Here is how I looked for the share of Nb replaced by Ta that brings the bulk modulus of Nb (bcc) to 199 GPa, within 1 GPa. All runs used r2SCAN in the unnamed plane-wave code. Runs are possible at 0, 25, 50, 75 and 100 % and at no setting in between.

Starting at 100 %, the calculation gave 202 GPa. After the first result came back too high at an end of the range, the search could only go one way. 75 % was next in line and returned 195 GPa. Neither of the adjacent settings 75 % and 100 % gets within the tolerance, although 199 GPa lies between what they give. The best of them is 100 %, with 202 GPa. By linear interpolation the target would be reached at about 89 %, which is not one of the available settings.